Finding a wanted density among crystals of space group P-6m2 that contain tin

The task is to identify, from 11 crystals of space group P-6m2 that contain tin, a crystal whose density equals 5.215 g/cm³ within 0.300 g/cm³. I proceed candidate by candidate, calculating the density with PBE in CP2K.

I list here the mean atomic mass of the candidates, a quantity already available for all of them.

| candidate | mean atomic mass (u) |
|---|---|
| CuAu2Sn | 144 |
| Na2SnPbO4 | 54 |
| Au2SnBi | 180 |
| NiCuSn2 | 90 |
| Zr4AlSn | 85 |
| In2AuSn | 136 |
| Au2PdSn | 155 |
| MgSc2SnO6 | 33 |
| SrSnP | 79 |
| AgAuSn2 | 136 |
| Ge3Sn | 84 |

My choice is guided by earlier results for crystals of space group P-6m2 that contain tin, in which those with a higher mean atomic mass mostly also show a higher density. The first candidate is Au2PdSn, with a density of 11.902 g/cm³. This is too high, so I turned to a crystal with a lower mean atomic mass: Na2SnPbO4, whose mean atomic mass is 54 u. It gives 5.359 g/cm³. With this, I have found the crystal sought. The search took two runs.